# Biaxial strain in the (010) plane as a means to set the strain normal to the plane of Zn3Te2S (Cm)

Using GPAW with PBE, we search for the biaxial strain in the (010) plane that brings the strain normal to the plane of Zn3Te2S (Cm) to -0.890 % within 0.200 %. The accessible settings are restricted to -3, -1.5, +1.5 and +3 %.

Starting at +3 % gives -1.801 %. Because a crystal that is stretched in a plane usually gets thinner across it, a value that is too low points to -1.5 %. It gives 1.091 %. A linear estimate from the last two runs points to about +1.6 %. We run the nearest setting, +1.5 %, and obtain -0.963 %. This is within tolerance of the target, and no further runs are needed.

The table below lists every run in chronological order.

```json
[
  {"strain (%)": 3, "normal strain (%)": -1.801},
  {"strain (%)": -1.5, "normal strain (%)": 1.091},
  {"strain (%)": 1.5, "normal strain (%)": -0.963}
]
```